Finding the pressure that gives KNO3 (R3m) a chosen mean nearest-neighbour distance

We want to find the pressure at which KNO3 (R3m) has a mean nearest-neighbour distance of 1.57 Å, give or take 0.01 Å. To get there we run PBEsol calculations in VASP. Keep in mind that runs are possible only at 0, 4, 8 and 16 GPa, and at no other setting.

First we try 8 GPa. The result is 1.53 Å. Here the physics tells us where to go: pressure usually brings the atoms closer together. Our value is too low, so we step to 0 GPa and get 1.57 Å. This is close enough to 1.57 Å, and we can stop after two runs.